For GaP (wurtzite), which thickness of a film with (10-10) faces gives a minimum direct gap of 1.784 eV within 0.002 eV? Calculations with r2SCAN in VASP decide. Given: calculations can be carried out at 6.6, 10, 13.3 and 16.6 Å and at no intermediate or further setting.

Run 1 (10 Å): 1.799 eV. Above the target, with no direction known from a single run. Run 2, at 13.3 Å: 1.784 eV. That meets the target of 1.784 eV within the tolerance, so no further run is needed.